Among 15 crystals of four elements, which one has a volume per atom of 12.6 Å³, to within 0.7 Å³? Candidates are calculated one after the other with PBE in CP2K 2026.2.

The known values of mean atomic mass for the candidates are given below.

| candidate | mean atomic mass (u) |
|---|---|
| Si2GeSnO8 (C2) | 31.3 |
| ZrCu2WO6 (R-3) | 49.8 |
| In4SbAs2P (Cm) | 95.2 |
| Al3GaAs2P2 (Pm) | 45.3 |
| AlGa3As3P (R3m) | 61.5 |
| Ba2HfPbO6 (Fm-3m) | 75.6 |
| VGaSb4O10 (Cm) | 48.0 |
| ScVAlAs (Pm) | 49.5 |
| ZrHfTi2O8 (P-1) | 41.1 |
| Si3GeN4O2 (P1) | 24.5 |
| BaSrAl2As2 (Pm) | 71.5 |
| Ti2AlCuO6 (R3) | 28.2 |
| YAlInAs3 (I4mm) | 75.9 |
| Al4Ni2RhRu (R-3m) | 53.7 |
| ScRh6C2S2 (Pm) | 68.2 |

Among crystals of four elements, a higher mean atomic mass has mostly been found together with a larger volume per atom in earlier results, and the search is directed accordingly.

For ScVAlAs, the first crystal considered, the calculation gives 16.9 Å³. Being above the target, this result points to a crystal with a lower mean atomic mass. Si2GeSnO8, whose mean atomic mass is 31.3 u, gives 16.0 Å³. Since the result exceeds the target, the next candidate should have a lower mean atomic mass. Si3GeN4O2, at 24.5 u, is selected and yields 12.6 Å³. With this result the search is complete after three runs. The crystal matches 12.6 Å³ within the tolerance.